Finding the biaxial strain in its plane that sets the work function of HfVS4 (single layer)

At which biaxial strain in its plane does the work function of HfVS4 (single layer) reach 5.90 eV, within 0.01 eV? PBEsol calculations in GPAW are used to find out. Runs are available only at 0, +1, +2 and +4 %.

The search starts at 0 %, where the value is 5.80 eV. With the first run at an end of the range and its result too low, the remaining candidates lie on one side. +2 % is run next and gives 5.90 eV. This meets the target of 5.90 eV within the allowed deviation. No further runs are needed.